This search determines which of 10 crystals that contain cadmium reaches a volume per atom of 25.83 Å³ within 0.50 Å³. The volume per atom is obtained with LDA in CP2K 2026.2, for one candidate per run.

The following table gives the mean atomic mass of every candidate, which is available in advance.

| candidate | structure | mean atomic mass (u) |
|---|---|---|
| ZnCdSe4 | P2_1/c | 82.28 |
| CdCu5O6 | Cm | 43.84 |
| Mg2CdSn5Se8 | Pm | 86.65 |
| CdCu3S4 | P4mm | 53.91 |
| Na2CdSnSe4 | C2/m | 74.12 |
| ZnCd2HgSe4 | Cm | 100.83 |
| MgCdHgO3 | Cm | 64.22 |
| MgCdTe2 | Pmc2_1 | 97.98 |
| MgZn2CdO4 | Amm2 | 41.43 |
| CdSiAs2 | Aem2 | 72.58 |

The choice is guided by earlier results for crystals that contain cadmium: in these, the volume per atom is mostly larger where the mean atomic mass is higher. The search begins with MgCdHgO3, which gives 14.61 Å³. The value is too low. MgCdTe2, with its higher mean atomic mass of 97.98 u, is calculated next and yields 33.37 Å³. Joining the last two results by a straight line gives a mean atomic mass of about 84.41 u for the target. The closest candidate left is ZnCdSe4, at 82.28 u, which yields 21.61 Å³. Assuming a linear relation between the last two points gives 87.91 u. The remaining candidate closest to this in mean atomic mass is Mg2CdSn5Se8 (86.65 u). Its value is 26.20 Å³. The search is complete: the crystal sought has been identified after four runs.